To pin down the pressure at which Sr3SbAs (Pm-3m) had a mean nearest-neighbour distance of 3.0483 Å, within 0.0030 Å, a series of PBEsol+D3(BJ) runs was made in VASP. Only a fixed set of settings was available for the simulations: 0, 0.5, 1, 1.5 and 2 GPa.

At 0 GPa, the starting point, the result was 3.0776 Å.

The value so far was too high. Since pressure usually brings the atoms closer together, the next run used 0.5 GPa, which gave 3.0633 Å.

A linear estimate from the last two runs put the target near 1.02 GPa, so the run was made at 1 GPa, the closest setting available. It gave 3.0498 Å.

This result fell within the tolerance, so no further runs were needed. In all, the search took three runs.